The aim is a crystal with a minimum optical phonon frequency of 160 cm⁻¹, within 3 cm⁻¹, chosen from 14 crystals that contain antimony. Candidates are calculated one by one with PET-OMAD-S in UPET 0.3.1.

Here is the bulk modulus of each candidate, as found in earlier calculations.

```
candidate              bulk modulus (GPa)
ZnSnSb2 (I-42d)                     43.85
In3SbTe5Se (Cm)                     35.47
KMgSb (P4/nmm)                      23.02
Al2In2SbAs2P (C2)                   58.98
Ga4SbAs2N (Pmm2)                    75.47
Tl3SbSe3 (R3m)                      23.24
SrMgCuSb2 (P3m1)                    45.31
Ga3InB2Sb6 (P3m1)                   56.71
ZrIrSb (half-Heusler)              172.24
In2BSb2P (I-4m2)                    62.25
Al5BiSb4 (I-4m2)                    49.53
Al4Sb3As (P3m1)                     54.24
Al4SbAsP2 (I-42m)                   69.42
Al2SbP (R-3m)                       79.76
```

Among crystals that contain antimony, a higher bulk modulus has mostly gone with a higher minimum optical phonon frequency in earlier results, so I let that steer the search.

Starting with ZnSnSb2, I get 40 cm⁻¹.

Too low, then. I move to ZrIrSb, whose bulk modulus is higher at 172.24 GPa, and get 162 cm⁻¹.

The result lies within the tolerance of the target, which makes this the crystal I wanted.